Here the goal is a transverse strain of −0.12 % for Sc3GaInN5 (I4mm), within 0.03 %, and the setting to vary is strain along [001] under uniaxial stress. All runs use PBEsol in VASP. Settings other than -1, -0.5, +0.5 and +1 % could not be run, so only those values are covered.

At −1 %, the first calculation comes out at 0.28 %.
So far the result is too high, and a crystal that is stretched in one direction usually shrinks across it. That points to −0.5 %, and running it gave 0.14 %.
Linearly, the last two runs point to about +0.43 %. I used +0.5 %, the nearest setting, and got −0.13 %.
That matches −0.12 % within tolerance, so the search is done.